The task is to find the biaxial strain in the (001) plane that brings the band gap of InF3 (ReO3 type) to 6.339 eV, within 0.020 eV. Each run is a calculation with HSE06@PBE in GPAW. All crystal structures had been optimized with r2SCAN before the calculations. Only the settings -3.6, -2.4, -1.2 and 0 % are available for the calculations.

The first run is at 0 %. It gives 5.979 eV.

A first result below the target at the outermost setting leaves only one direction open. The search therefore turns to -1.2 % and finds 6.105 eV.

We draw a straight line through the last two results. It meets the target near -3.4 %. We run at -3.6 %, the closest setting, and get 6.341 eV.

The result agrees with the target 6.339 eV within the tolerance. We stop after three runs.